Setting the volume per atom of TaNbAl6 (C2/m) by means of the strain along [001] under uniaxial stress

I searched for the strain along [001] under uniaxial stress at which the calculated volume per atom of TaNbAl6 (C2/m) equals 15.84 Å³ within 0.01 Å³. All runs used r2SCAN in VASP 6.6.1. I could run the calculations only at the following settings: 0, +0.8, +1.6 and +2.4 %.

My first calculation was made at 0 % and gave 15.67 Å³. It is known that stretching a crystal usually gives it more volume. Because the current value was too low, this pointed to +1.6 % as the next setting, and the run there gave 15.84 Å³. With this value inside the tolerance, I ended the search, having made two runs.